Which of 11 films that contain silicon has an ionisation energy of 8.2 eV, to within 0.1 eV? We calculate the ionisation energy with r2SCAN+D3(BJ)-ATM in the unnamed plane-wave code, one candidate at a time.

Earlier calculations give the following values of band gap for the candidates.

| candidate | crystal structure | film | band gap (eV) |
|---|---|---|---|
| SiGeN2O(001) | P2_1 | 19.2 Å | 3.3 |
| Zr5Si5S4O16(001) | – | 13 Å, S at the surface | 1.7 |
| Zr5Si5Se4O16(001) | – | 13 Å, Se at the surface | 0.7 |
| SiGe4Sn(11-20) | P3m1 | 4.1 Å, H-capped | 2.2 |
| Si2GeSnC2(11-20) | P3m1 | 7.1 Å | 0.3 |
| HfSiO4(010) | Cmmm | 6.5 Å | 2.7 |
| SiGeO4(100) | Cmmm | 9.2 Å | 3.4 |
| SiO2(001) | P4_2/mnm | 5.4 Å | 5.2 |
| Al2SiGeO7(010) | Cm | 11.8 Å | 3.7 |
| ZrSiO4(001) | – | 13 Å, O at the surface | 4.6 |
| ThSiO4(110) | I4_1/amd | 7.6 Å | 4.6 |

To choose the next candidate, we use a trend seen in earlier results for films that contain silicon: where the band gap is larger, the ionisation energy is mostly higher as well.

First we calculate Al2SiGeO7(010) and find 7.4 eV. The result is below the target. We therefore try ZrSiO4(001), with a larger band gap of 4.6 eV, and obtain 7.7 eV. We fall short of the target, so the next candidate is SiO2(001), with a larger band gap of 5.2 eV. Its result is 8.3 eV. We have found it: SiO2(001), with 8.3 eV, after three runs.